The question was which of 10 crystals of space group R-3m has a formation energy of −0.275 eV/atom, to within 0.020 eV/atom. I calculated the formation energy for one candidate at a time with SevenNet-l3i5 in SevenNet 0.13.0.

The candidates' mean nearest-neighbour distances, from calculations done earlier, are set out in this table:

| candidate | mean nearest-neighbour distance (Å) |
|---|---|
| Hf2Cr3CN4 | 2.15 |
| ZnPbTe2 | 3.01 |
| Al3Pt2 | 2.60 |
| Al4CoAg | 2.42 |
| BaNiSe2 | 2.80 |
| SnPb4Se5 | 3.09 |
| TaNb | 2.86 |
| GaCuO2 | 1.91 |
| Nb8C5 | 2.20 |
| TiVC2 | 2.11 |

Earlier results for crystals of space group R-3m show that those with a larger mean nearest-neighbour distance mostly have a higher formation energy, and I used that to guide the choice.

For Nb8C5, the first candidate, the formation energy came out as −0.506 eV/atom. The value falls short, which calls for a larger mean nearest-neighbour distance. Al4CoAg, with 2.42 Å, gave −0.288 eV/atom. This crystal fits the target, so no further candidates needed checking.